At what share of As replaced by P does the density of Al2InAs3 (P3m1) reach 3.899 g/cm³, within 0.060 g/cm³? We answer this with PBEsol calculations in VASP. Runs are limited to 0, 33.3, 50, 83.3 and 100 %, and no intermediate settings are available.

A first calculation is made at 100 % and gives 3.291 g/cm³.

At the extreme setting used first, the value was too low. Settings on one side are therefore the only ones left, and 50 % was tried next. It gave 3.903 g/cm³.

This agrees with the target of 3.899 g/cm³ within the tolerance, and the search ends after two runs.